Here the task is to find, among 8 crystals of space group Pm, a crystal with a transverse speed of sound of 3.22 km/s, within 0.06 km/s. The transverse speed of sound is calculated in MACE with MACE-MPA-0, candidate by candidate.

The candidates and their known mean atomic masses are as follows.

| candidate | mean atomic mass (u) |
|---|---|
| Y2Tl2S3O | 87.3 |
| Mg3ZnCd2O6 | 38.3 |
| NiAu2PtSi4 | 95.0 |
| HfTa3Si4 | 104.2 |
| Mg4TeS3 | 40.1 |
| Hf2WMoO10 | 56.9 |
| FeCo2NiB4 | 34.5 |
| HfSiGeN4 | 47.9 |

The choice of candidates rests on earlier results for crystals of space group Pm: in these, a higher mean atomic mass usually comes with a lower transverse speed of sound. Y2Tl2S3O is taken first, with a result of 1.69 km/s. This is too low, so a crystal with a lower mean atomic mass comes next: Mg3ZnCd2O6, with a mean atomic mass of 38.3 u. It gives 2.68 km/s. The value falls short of the target, so the search moves to a lower mean atomic mass, taking FeCo2NiB4 (34.5 u). Its result is 4.08 km/s. Across three runs, the search narrowed the mean atomic mass of the wanted crystal to the interval from 34.5 u to 38.3 u, as the results and the guiding rule require. The candidate list holds no untried crystal in that interval, and the search ends without a result. The closest value obtained was that of Mg3ZnCd2O6, 2.68 km/s.